Among 13 crystals that contain germanium, the aim was to find one whose density is 3.12 g/cm³, give or take 0.20 g/cm³. Each candidate was calculated in turn with MS2, using VASP.

Here are the candidates with their mean atomic mass, which we already know:

| candidate | structure | mean atomic mass (u) |
|---|---|---|
| Si3Ge | Pmc2_1 | 39 |
| Ge3N4 | P6_3/m | 39 |
| GeSn2 | fluorite | 103 |
| SiGe5Sn2 | P3m1 | 79 |
| CoNiSiGe | P4mm | 55 |
| SiGe | P-3m1 | 50 |
| GeSn2Te3 | P-3m1 | 115 |
| GeSn2Pb3 | Imm2 | 155 |
| CoSiGe | half-Heusler | 53 |
| SiGe7 | Cmm2 | 67 |
| GeS2 | I-42d | 46 |
| CoGe | P2_13 | 66 |
| Ge5Sn2C | P3m1 | 77 |

Within crystals that contain germanium, earlier results point to a higher density for those with a higher mean atomic mass in most cases, so I used that as a guide.

The search began with GeSn2, giving 6.43 g/cm³.

That is too high, so the next candidate had a lower mean atomic mass: Si3Ge, at 39 u. It gave 3.18 g/cm³.

So this is the crystal in question, and the search ended after two runs.